Selecting from crystals of space group R-3m by degree of spin polarisation near the Fermi level

Which of 11 crystals of space group R-3m has a degree of spin polarisation near the Fermi level of 33.5 %, within 3.0 %? We calculate the degree of spin polarisation near the Fermi level one candidate at a time with PBEsol in GPAW. The candidates and their known mean atomic mass are as follows.

| candidate | mean atomic mass (u) |
|---|---|
| Mn2GaNi4Pb | 77.70 |
| Co3Sn2Se2 | 81.74 |
| Fe2SeO | 51.66 |
| CdCoO2 | 50.84 |
| Fe2SO | 39.94 |
| Mn2GaCdNi4 | 65.85 |
| Co3Pb2S2 | 93.62 |
| TiTaO4 | 48.80 |
| Fe2TeO | 63.82 |
| HfVO4 | 48.90 |
| CrAl2FeCo4 | 49.69 |

We are guided by a trend from earlier results for crystals of space group R-3m: a higher mean atomic mass mostly comes with a lower degree of spin polarisation near the Fermi level.

CrAl2FeCo4 comes first, and its degree of spin polarisation near the Fermi level is 94.2 %. The result is above the target. Next is Co3Sn2Se2, with a higher mean atomic mass of 81.74 u, giving 32.1 %. That matches the target of 33.5 %, so this is the crystal sought.